To find a crystal among 12 crystals that contain indium with a band gap of 4.14 eV, within 0.07 eV, the candidates were calculated one by one with revPBE, using GPAW 26.7.0. Before these calculations, the structures had been relaxed using PBE.

For all candidates, the mean atomic mass had already been established. It is listed below.

```
candidate          mean atomic mass (u)
NaInCl4 (R-3m)                     46.6
Li4InAuSn2 (R-3m)                  72.1
Al2GaInN4 (P3m1)                   36.8
AlGaIn2O6 (Cm)                     42.2
ScInCu2O4 (P-3m1)                  43.9
NaInF4 (R-3m)                      35.6
Ga3InSb2As2 (Pm)                   89.7
InP (wurtzite)                     72.9
AlGa3In2Sb6 (Cm)                   99.7
AlGaIn2N4 (Cm)                     47.8
In4SbAs2P (P-42m)                  95.2
In2GeI3Cl3 (R3m)                   87.7
```

For crystals that contain indium, a higher mean atomic mass had mostly coincided with a smaller band gap in earlier results, so candidates were selected with this in mind.

First, Ga3InSb2As2 was calculated, with a result of 0.00 eV. The value fell short of the target, and NaInF4, whose mean atomic mass of 35.6 u was lower, was calculated next. It gave 4.13 eV. The search therefore ended with this crystal, which came within the tolerance of the target.